## Progress on matching a set minimum direct gap among films with (11-20) faces that contain oxygen

We set out to find which of 14 films with (11-20) faces that contain oxygen has a minimum direct gap of 1.458 eV, within 0.100 eV, calculating the minimum direct gap with PBE in SIESTA for one candidate at a time.

Previous calculations provide the mean nearest-neighbour distance for all candidates, which are summarised in the table that follows.

| candidate | crystal structure | film | mean nearest-neighbour distance (Å) |
|---|---|---|---|
| ZnO(11-20) | wurtzite | 4.9 Å | 1.929 |
| YScO3(11-20) | P3m1 | 3.5 Å | 2.023 |
| LaCuO2(11-20) | R-3m | 3.8 Å | 1.923 |
| LaInCu2O4(11-20) | – | 8 Å, In at the surface | 1.944 |
| BaSr2PbO4(11-20) | – | 8 Å, Pb at the surface | 2.365 |
| MgZnO2(11-20) | P3m1 | 9.9 Å | 1.961 |
| CsKO(11-20) | – | 8 Å, K at the surface | 2.513 |
| Cs2O(11-20) | – | 8 Å, Cs at the surface | 2.645 |
| BaSr2CaO4(11-20) | – | 8 Å, Ca at the surface | 2.368 |
| ScInCdO4(11-20) | R3m | 7.0 Å | 2.095 |
| CsRbO(11-20) | – | 8 Å, Rb at the surface | 2.588 |
| LiTaO3(11-20) | R3c | 5.1 Å | 1.884 |
| LaYCu2O4(11-20) | – | 8 Å, Y at the surface | 1.936 |
| Sr2SO(11-20) | R-3m | 7.8 Å | 2.511 |

The selection was guided by the trend seen earlier for films with (11-20) faces that contain oxygen, in which a larger mean nearest-neighbour distance mostly comes with a smaller minimum direct gap. Our starting point was LaYCu2O4(11-20), for which the calculation gave 2.369 eV. That was higher than wanted, so the search continued with ScInCdO4(11-20), which has a larger mean nearest-neighbour distance at 2.095 Å. Its result was 1.441 eV. With this result the sought crystal had been found, and no further candidates were examined.